**A search over strain along [010] under uniaxial stress for a target transverse strain of TaMoAs2I2 (Cm)**

At which strain along [010] under uniaxial stress does TaMoAs2I2 (Cm) have a transverse strain of 0.17 %, within 0.04 %? We answer this question with PBE+D3(BJ) calculations in VASP 6.6.1. The calculations are possible at -2, -1, +1 and +2 % and at no other setting.

We start at +1 % and obtain -0.18 %.

The current value is too low, and a crystal that is stretched in one direction usually shrinks across it. The next setting is therefore -1 %. It returns 0.17 %.

Since the value is within the tolerance, the search ends.